Calculations with r2SCAN in VASP are used to track down the biaxial strain in the (0001) plane at which the volume per atom of Zr2SnC (P6_3/mmc) comes to 17.940 Å³, allowing a margin of 0.030 Å³. Because runs can only be performed at -1.5, -0.75, 0, +0.75 and +1.5 %, the question comes down to choosing among these settings.

To begin with, a run at 0 % gives 18.090 Å³. It is known that stretching a crystal usually gives it more volume. Since the value found so far is too high, the search shifts accordingly to -0.75 %, where the result is 17.921 Å³.

That is within the tolerance, so the search ends there, after two runs. Between the runs, the value would hit exactly 17.940 Å³ at about -0.666 %.